Which of 12 crystals of space group P-6m2 has a density of 5.9 g/cm³, within 0.4 g/cm³? We calculate the density one candidate at a time with PBE in GPAW.

We already have the mean atomic mass for each crystal, listed below.

| candidate | mean atomic mass (u) |
|---|---|
| Hg3Ge3B2C2 | 86.53 |
| TaNb3N4 | 64.46 |
| Ta2CO | 97.48 |
| Mg14AlBi | 36.01 |
| ZnIn2GeO6 | 46.36 |
| NaCa4AsO3 | 34.02 |
| Ni3SnBi | 100.75 |
| WMoN2 | 76.95 |
| BaScGeH | 63.98 |
| ZnCdSi | 68.62 |
| KCa4AsO3 | 35.81 |
| La2Se2S | 93.56 |

For crystals of space group P-6m2, those with a higher mean atomic mass mostly have a higher density. We use this to choose the next candidate.

1. The first candidate is Hg3Ge3B2C2. Its density comes out as 8.0 g/cm³.
2. Above target. WMoN2 has a lower mean atomic mass, 76.95 u, and gives 12.6 g/cm³.
3. WMoN2 goes the wrong way, against the rule of thumb. The mean atomic mass alone does not decide the result. Since the result is too high, the next candidate has a lower mean atomic mass: Mg14AlBi, at 36.01 u, giving 2.6 g/cm³.
4. The linear estimate is a mean atomic mass of about 49.52 u. The closest remaining candidate is ZnIn2GeO6, at 46.36 u, which gives 6.2 g/cm³.

That is the crystal we were after. The search ends.